At which pressure does HfO2 (P2_1/c) have a mean nearest-neighbour distance of 2.0590 Å, within 0.0020 Å? The calculations below, done with PBEsol in VASP, answer this. The setup allows runs at 0, 3, 6 and 12 GPa and at no other settings.

Run one, at 0 GPa: 2.0654 Å. The value so far is too high. Since pressure usually brings the atoms closer together, the next run was 3 GPa, which gave 2.0595 Å. This meets the target of 2.0590 Å within the tolerance, and the search stops after two runs.